## KF (rock salt): pressure needed for a chosen lattice parameter a

Goal: find the pressure at which the lattice parameter a of KF (rock salt) reaches 5.1905 Å, within 0.0200 Å. Calculations with WC in ABINIT 10.8.3 answer this. Runs are possible only at 0, 3, 6 and 9 GPa.

A first calculation at 0 GPa yields 5.3309 Å.

Next run: 6 GPa, chosen because the value is too high and pressure usually shortens the lattice parameters. It gives 5.0952 Å.

Drawing a straight line through the last two results puts the target near 3.6 GPa. Next run at 3 GPa, the nearest available, gives 5.1932 Å.

The search ends with this run, as the result lies within the tolerance.

Runs described so far, listed in the order made:

| pressure (GPa) | a (Å) |
|---|---|
| 0 | 5.3309 |
| 6 | 5.0952 |
| 3 | 5.1932 |